**Identifying a crystal with a specified minimum direct gap among crystals that contain germanium**

We sought the crystal among 11 crystals that contain germanium whose minimum direct gap is 2.54 eV, within 0.10 eV. The minimum direct gap was calculated for one candidate at a time with PBEsol in GPAW. Before these calculations, the structures were relaxed with PBE, which is a different method.

The table below gives the known mean atomic mass for each candidate.

```
candidate    structure  mean atomic mass (u)
SiGe              P3m1                  50.4
NaGe          I4_1/acd                  47.8
SiGeCO6             P2                  23.2
Sc2GeTe2Se2       Imm2                  82.2
Si2GeSnO8           Pm                  31.3
Si2GeN4             Pm                  26.4
Ge3SnO8           Cmmm                  38.7
TiGeO4            P2_1                  30.7
SiGeSn2O8           C2                  38.8
GeSiC2          P6_3mc                  31.2
ZrGeO4         P-42_1m                  38.0
```

Earlier results for crystals that contain germanium show that those with a higher mean atomic mass mostly have a smaller minimum direct gap. This trend guides the choice of candidates.

1. The first calculation, for SiGe, gave 0.62 eV.
2. The last result fell short of the target. We therefore moved to a lower mean atomic mass and calculated TiGeO4 (30.7 u), obtaining 3.87 eV.
3. A linear estimate from the last two results places the target near a mean atomic mass of 38.8 u. The closest remaining candidate is SiGeSn2O8 (38.8 u), which gave 2.59 eV.

It is therefore the crystal that was looked for. The search required three runs.